## Screening crystals that contain caesium by density

This memo tracks a search through 11 crystals that contain caesium for a density of 4.7 g/cm³, within 0.1 g/cm³. Each candidate is run separately with PBE+D3 in CP2K. The table gives the mean atomic mass of each candidate, which is known in advance.

```
candidate       structure  mean atomic mass (u)
CsBi2         cubic Laves                183.62
CsRbH2               R-3m                 55.10
Cs2CaZnBr6          Fm-3m                 85.07
Cs2BaPbCl6         P4/mmm                 82.30
Cs4As3Cl3              Cm                 86.28
Cs2BaPbI6          P4/mmm                137.18
Cs2LiSbCl6         P4/mmm                 60.72
Cs2BaPbBr6         P4/mmm                108.98
Cs2GeSnBr6         P4/mmm                 93.66
CsRbIn2BrCl5         Imm2                 70.52
CsPbI2Br           P4/mmm                134.76
```

Among crystals that contain caesium, those with a higher mean atomic mass mostly have a higher density as well, judging by earlier results. That shapes which candidate we try. We start with Cs2LiSbCl6. Its density is 3.2 g/cm³. Too low. Next is Cs2BaPbBr6, whose mean atomic mass is higher at 108.98 u, and it gives 3.9 g/cm³. We fell short, so the next pick has a higher mean atomic mass. That is CsPbI2Br, with 134.76 u, giving 4.7 g/cm³. That matches the target of 4.7 g/cm³, and the search ends with this crystal.